The aim is to find the isotropic strain at which the pressure of PbO2 (rutile) reaches 2.2 GPa, within 0.7 GPa. Calculations with PBEsol in the unnamed plane-wave code are used to answer this. Calculations are available only at the settings -3, -2.4, -1.8, -1.2 and −0.6 %.

A first calculation at −1.8 % gives a value of 8.6 GPa.

It is established that compressing the lattice raises the pressure. Since the value so far is too high, the search moved to −1.2 %, where the calculation gave 5.4 GPa.

A straight line through the last two runs reaches the target at about −0.60 %. The nearest available setting is −0.6 %, which gives 2.6 GPa.

That result is within the tolerance, and the search is complete after three runs.